Finding the thickness of a film with (010) faces that gives GaFe2N3 (Imm2) a chosen mean nearest-neighbour distance

Our goal: tune the thickness of a film with (010) faces until the mean nearest-neighbour distance of GaFe2N3 (Imm2) comes to 1.772 Å, to within 0.003 Å. Each run is a PET-OMat-S calculation done in UPET 0.3.1. Keep in mind that runs are possible only at 4.7, 9.4, 14.2 and 18.9 Å, and at no other setting.

A first run at 9.4 Å gives 1.803 Å.

That is too high, and from one run we can't tell which way to go. So we try 14.2 Å as well, which gives 1.821 Å.

Wrong direction. We turn around and try 4.7 Å, which gives 1.772 Å.

That falls within the tolerance, so we are done.